Our goal is to find, among 11 crystals of four elements, a crystal with a Debye temperature of 458.31 K, to within 20.00 K. The Debye temperature is calculated with PBEsol in the unnamed plane-wave code, one candidate at a time. Here is the volume per atom for each candidate, known from earlier calculations:

<table>
<tr><th>candidate</th><th>structure</th><th>volume per atom (Å³)</th></tr>
<tr><td>InAuPd2Sn</td><td>P3m1</td><td>18.925</td></tr>
<tr><td>Ga3In3SbAs5</td><td>Cm</td><td>26.357</td></tr>
<tr><td>ZrNb2CN2</td><td>Imm2</td><td>11.155</td></tr>
<tr><td>AlGaIn4As6</td><td>P3m1</td><td>26.338</td></tr>
<tr><td>Zr3Ti2NbN6</td><td>C2/m</td><td>10.829</td></tr>
<tr><td>InSbAsN</td><td>P3m1</td><td>22.288</td></tr>
<tr><td>ZrMnIrGe</td><td>F-43m</td><td>14.574</td></tr>
<tr><td>Be2GaCuS4</td><td>I-42m</td><td>16.131</td></tr>
<tr><td>TiWSiC</td><td>Pmm2</td><td>13.000</td></tr>
<tr><td>ScAl2InN4</td><td>I-4</td><td>12.443</td></tr>
<tr><td>TaNbIn2O8</td><td>P2</td><td>12.058</td></tr>
</table>

Earlier results for crystals of four elements show that those with a larger volume per atom mostly have a lower Debye temperature, and we use this to guide the choice.

We begin with InAuPd2Sn. The calculation gives 218.59 K. This is below the target. The next crystal is ZrNb2CN2, whose volume per atom of 11.155 Å³ is smaller. It gives 690.32 K. The linear estimate from the last two results is a volume per atom of about 14.977 Å³. We take ZrMnIrGe (14.574 Å³), the closest one left, and get 351.60 K. From the last two results, a straight line says we need a volume per atom of roughly 13.497 Å³. Among the remaining crystals, TiWSiC is nearest with 13.000 Å³. Its result is 420.02 K. A straight line through the two latest results crosses the target at a volume per atom of about 12.119 Å³. So we pick TaNbIn2O8, with 12.058 Å³, and get 444.97 K. This result is close enough to 458.31 K, which makes it the crystal we were after.